### Ionisation energy of films with (010) faces: screening for a target value

One candidate at a time, r2SCAN calculations in GPAW are used to find which of 11 films with (010) faces reaches an ionisation energy of 5.466 eV, to within 0.100 eV. The band gap of each candidate, taken from earlier calculations, is listed below.

| candidate | crystal structure | film | band gap (eV) |
|---|---|---|---|
| Si3Sn(010) | Fmm2 | 9.6 Å, H-capped | 0.96 |
| TaVO5(010) | P2_1/m | 9.3 Å | 1.45 |
| LuScAlN3(010) | Imm2 | 6.8 Å | 1.11 |
| HfTiSe4(010) | P2_1/m | 7.7 Å | 1.01 |
| MgCdHgTe3(010) | Imm2 | 9.2 Å | 1.70 |
| Sr3As4(010) | Fdd2 | 8.9 Å | 0.90 |
| AlGaInAs3(010) | Imm2 | 4.1 Å | 1.72 |
| SiSn(010) | Imm2 | 7.4 Å, H-capped | 1.20 |
| Al4As3P(010) | Cm | 7.9 Å | 2.13 |
| Al3As2P(010) | Imm2 | 17.9 Å | 1.36 |
| BiSI(010) | Pnma | 6.2 Å | 1.77 |

The selection was guided by earlier results for films with (010) faces, according to which those with a larger band gap mostly have a higher ionisation energy. First run, Al4As3P(010): ionisation energy 5.857 eV. Above target, hence a candidate with a smaller band gap: BiSI(010) (band gap 1.77 eV) gives 5.808 eV. Since the result is too high, MgCdHgTe3(010) follows, its band gap being smaller at 1.70 eV. It gives 5.558 eV. This result meets the target of 5.466 eV, so the crystal sought has been found, after three runs.